The question is at which pressure the volume per atom of YScGaN3 (Imm2) reaches 11.26 Å³, within 0.04 Å³. Calculations with PBEsol in VASP 6.6.1 answer it. No runs can be made at settings other than 0, 5, 10 and 15 GPa.

The first run is made at 15 GPa. It gives 11.01 Å³. The last result was too low. It follows from physics that pressure lowers the volume per atom. The search accordingly proceeds to 5 GPa. The run gives 11.50 Å³. By a straight line through the last two points, the target lies near 9.9 GPa. 10 GPa is the nearest setting available. It yields 11.24 Å³. The tolerance is met. The search concludes with three runs in total.

The table that follows records each run of the procedure above in its order of execution.

```
pressure (GPa)  volume per atom (Å³)
15                             11.01
5                              11.50
10                             11.24
```